Among 10 crystals of space group Cm, we look for one with a density of 5.37 g/cm³ ± 0.10 g/cm³. Candidates are calculated one by one with PET-OMat-S+D3(BJ) in UPET 0.3.1. Known beforehand is the mean atomic mass of every candidate:

```
candidate    mean atomic mass (u)
In6Te3Se2S                    105
In4Bi2Te8Se                   132
Cd5SnSeS5                      77
AlGa2SbP2                      58
ScSbTe2Se                     100
AsPN2Cl4                       34
Si7SnC8                        26
GaInAs2                        84
AlIn3P4                        62
Al2GaSe2S                      52
```

Since earlier results for crystals of space group Cm mostly pair a higher mean atomic mass with a higher density, the search is guided by the mean atomic mass.

1. The first candidate is ScSbTe2Se. Its density comes out as 6.26 g/cm³.
2. Too high, so next a crystal with a lower mean atomic mass: Cd5SnSeS5, at 77 u. It gives 4.92 g/cm³.
3. By a straight line through the last two points, the target lies near a mean atomic mass of 85 u. GaInAs2, with 84 u, comes closest and gives 5.41 g/cm³.

This is the crystal sought, and the search stops here after three runs.